## Search over pressure for a wanted minimum direct gap in AlBN2 (Pmm2)

Search over pressure for AlBN2 (Pmm2), target minimum direct gap 2.42 eV within 0.01 eV, using PBEsol+D3 in GPAW 26.7.0. Structures were relaxed beforehand with r2SCAN+D3(BJ). Settings other than 0, 1, 2 and 4 GPa cannot be run.

Beginning at 4 GPa: 2.50 eV. With the first run at an end of the range and its value too high, only one direction is left. Running 1 GPa gives 2.42 eV. That meets the target of 2.42 eV within tolerance after two runs. Search complete.